## Selecting from crystals of space group Cmmm that contain selenium by volume per atom

The task is to find, among 8 crystals of space group Cmmm that contain selenium, a crystal with a volume per atom of 22.5 Å³, within 0.4 Å³. Each candidate is calculated in turn with r2SCAN in VASP. Here are the candidates together with their known mean atomic mass.

```
candidate	mean atomic mass (u)
Hg6Te5Se	160
Al4TeSeO4	38
Ge4TeSe3	82
SnPb7Se4S4	126
Bi4TeSeO4	111
Pb4TeSe3	149
AlWSe4	88
Sn4TeSe3	105
```

Earlier results for crystals of space group Cmmm that contain selenium show that those with a higher mean atomic mass mostly have a larger volume per atom. We use this to guide the choice.

1. For SnPb7Se4S4, the first candidate, we obtain 27.6 Å³.
2. We need to come down, so we try a lower mean atomic mass: AlWSe4 at 88 u, which gives 22.5 Å³.

This is close enough, so the search ends with this crystal after two runs.